### Search over share of Si replaced by Sn for a chosen formation energy of HfSi3O8 (C2)

The formation energy of HfSi3O8 (C2) depends on the share of Si replaced by Sn, and PBE runs in Quantum ESPRESSO are used to find where it reaches −2.7505 eV/atom, within 0.0800 eV/atom. Runs are available only at the following settings: 0, 33.3, 66.7 and 100 %.

The first run, at 66.7 %, gives −2.1388 eV/atom.
With one result too high and no direction known, the next run goes to 33.3 %. It gives −2.5236 eV/atom.
From the last two runs, a linear estimate places the target at about 14 %. At 0 %, the nearest setting available, the result is −2.9068 eV/atom.
Between 0 % and 33.3 % the result passes the target of −2.7505 eV/atom, but both values stay outside the tolerance and no further setting is available. The best result is −2.9068 eV/atom, at 0 %. A straight line through the two results reaches the target at about 14 %.